## Finding the pressure at which TaNb3C4 (C2/m) reaches a target mean nearest-neighbour distance

For TaNb3C4 (C2/m), which pressure brings the mean nearest-neighbour distance to 2.2143 Å? We accept a result within 0.0008 Å. Calculations are done with PET-MAD-S 1.6, using UPET. Runs are possible only at 0, 1.5, 3 and 4.5 GPa.

The first run is at 4.5 GPa. It gives 2.2126 Å. So far the value is too low. Physics helps here: pressure usually brings the atoms closer together. The next run therefore uses 3 GPa and gives 2.2168 Å. The neighbours 3 GPa and 4.5 GPa enclose the target of 2.2143 Å. Still, neither result is within the tolerance. The best available setting is 4.5 GPa, with 2.2126 Å. A linear estimate places the target at roughly 3.9 GPa.